We had 12 niobium-doped crystals and wanted one with a change in volume per atom of −0.82 %, give or take 0.10 %. Each candidate took its own LDA calculation in VASP, one after the other. Earlier calculations had already given us the distance to the site's neighbours of all the candidates. They are listed here.

\begin{tabular}{lrrr}
\hline
candidate & crystal structure & defect & mean distance to neighbours (Å) \\
\hline
BaTiO3 & cubic perovskite & Nb-doped, cell of 40 atoms & 1.980 \\
LaYTa2O8 & P2 & Nb-doped, cell of 24 atoms & 2.013 \\
ZrGeO4 & I-4m2 & Nb-doped, cell of 30 atoms & 2.002 \\
WMoO6 & P4mm & Nb-doped, cell of 32 atoms & 1.964 \\
VO2 & P4\_2/mnm & Nb-doped, cell of 24 atoms & 1.971 \\
ZrCo2 & cubic Laves & Nb-doped, cell of 24 atoms & 2.792 \\
TaVC2 & R-3m & Nb-doped, cell of 28 atoms & 2.186 \\
SiO2 & P4\_2/mnm & Nb-doped, cell of 24 atoms & 1.966 \\
TiTa3C3 & R3m & Nb-doped, cell of 28 atoms & 2.227 \\
HfTiMn2O6 & R3 & Nb-doped, cell of 40 atoms & 2.029 \\
TiSiO4 & Cmmm & Nb-doped, cell of 24 atoms & 1.965 \\
Ta2O5 & Cmmm & Nb-doped, cell of 28 atoms & 1.981 \\
\hline
\end{tabular}

Earlier results for niobium-doped crystals showed that those with a larger distance to the site's neighbours mostly had a smaller change in volume per atom. We used that to guide the choice.

The search began with Nb-doped VO2, at 2.73 %. With the result above the target, we chose Nb-doped TaVC2, which had a larger distance to the site's neighbours at 2.186 Å, and got −0.01 %. Joining the last two results with a straight line, we put the target at a distance to the site's neighbours of roughly 2.250 Å. We took Nb-doped TiTa3C3, the closest one left at 2.227 Å, and got 0.03 %. The result for Nb-doped TiTa3C3 moved away from the target, against the rule of thumb, so distance to the site's neighbours was not all that mattered. We went on with the search. Since the result was above the target, we moved to a larger distance to the site's neighbours and took Nb-doped ZrCo2 (2.792 Å), which gave −0.79 %. This was the crystal we wanted, so we stopped there.